### Screening crystals of two elements for a target volume per atom

Which of 13 crystals of two elements has a volume per atom of 14.10 Å³, within 0.90 Å³? The volume per atom is calculated with LDA in VASP 6.6.1, one candidate at a time. Each candidate is listed below with its mean atomic mass, which is already known.

| candidate | structure | mean atomic mass (u) |
|---|---|---|
| BN | wurtzite | 12.4 |
| SiGe3 | R-3m | 61.5 |
| IrP | zinc blende | 111.6 |
| MoSb | rock salt | 108.9 |
| PbSe | CsCl type | 143.1 |
| BiTe | zinc blende | 168.3 |
| YSi2 | P6/mmm | 48.4 |
| Pb2O | Pn-3m | 143.5 |
| LaBi | CsCl type | 173.9 |
| MgO2 | Pa-3 | 18.8 |
| Li2Hg | antifluorite | 71.5 |
| Si3C | Pm | 24.1 |
| Al2Pt | antifluorite | 83.0 |

Earlier results for crystals of two elements show that a higher mean atomic mass mostly comes with a larger volume per atom. This trend guides the choice of candidates. Candidate 1 is MgO2, and the result is 8.99 Å³. With the result too low, the search turns to a higher mean atomic mass. YSi2, with 48.4 u, gives 18.14 Å³. The linear estimate from the last two results is a mean atomic mass of about 35.3 u. Si3C, with 24.1 u, is the nearest remaining candidate. Its result is 15.11 Å³. Outcome of the screening: no match. Expected range of mean atomic mass, from the results and the search rule: 18.8 u to 24.1 u. Untried candidates in that range: none. Closest computed value: 15.11 Å³, for Si3C.